The search covers 10 crystals with the half-Heusler structure, with the goal of an elastic constant C11 of 305 GPa within 8 GPa. One candidate at a time is calculated with LDA, run in SIESTA. Earlier calculations provide the formation energy for every candidate. These values are collected in the following table.

```
candidate  formation energy (eV/atom)
TiNiGe                        −0.7500
NbNiSi                        −0.4412
NbFeSb                        −0.3890
LiCdN                         −0.3301
ZrCoAs                        −0.9714
TaNiSi                        −0.4020
ZrCoP                         −1.1222
AlGaAu                        −0.3291
VIrSi                         −0.6046
LiGaAu                        −0.3007
```

Earlier results for crystals with the half-Heusler structure show that those with a higher formation energy mostly have a lower elastic constant C11. This trend guides the choice of the next candidate. Starting with AlGaAu, we obtain 132 GPa. The value is below the target. The next candidate therefore has a lower formation energy: ZrCoAs, at −0.9714 eV/atom, gives 310 GPa. This crystal is therefore the one that was looked for, and the search ends here.